Our task concerns Si2GeN4 (P2_1/m). We look for the biaxial strain in the (001) plane at which its band gap is 3.18 eV, within 0.01 eV. The calculations use PBE and run in GPAW. Only the following settings can be chosen for a run: -0.8, 0, +0.8 and +1.6 %.

First we try 0 %. We obtain 3.39 eV. We are too high. A single run cannot show the right direction. The second run, at -0.8 %, gives 3.47 eV. A linear estimate from the last two runs points to about +2.10 %. We cannot use that exact value. The closest setting is +1.6 %, and it gives 3.19 eV. We have hit the target within the tolerance. The search is over.